We search 11 crystals that contain tantalum for one with a minimum direct gap of 1.8 eV, within 0.1 eV. Each candidate is calculated separately with optB88-vdW in SIESTA 5.4.2. We already have the mean atomic mass for each crystal, listed below.

```
candidate,structure,mean atomic mass (u)
Ta2Sn2Pb4O13,Imm2,77.9
TaAlO4,Cmmm,45.3
LaTaO4,Cmmm,64.0
YTaBr7F,P1,84.8
YTaO4,Cmmm,55.6
LuTaO4,Cmmm,70.0
ScTaO4,Cmmm,48.3
YTaIBr7,P1,95.6
LaTaN2O,Fmmm,72.8
Li5TaO5,C2/m,26.9
TaSbN2O,Fmmm,69.3
```

Earlier results for crystals that contain tantalum show that a higher mean atomic mass mostly goes with a smaller minimum direct gap. This guides the choice.

1. We start with LuTaO4, which gives 2.5 eV.
2. The value is above the target. We move to a higher mean atomic mass and try YTaBr7F (84.8 u), which gives 1.4 eV.
3. From the last two results, a straight line gives about 79.4 u for the mean atomic mass. We take Ta2Sn2Pb4O13 (77.9 u) and get 1.8 eV.

This is the crystal we wanted. We stop here.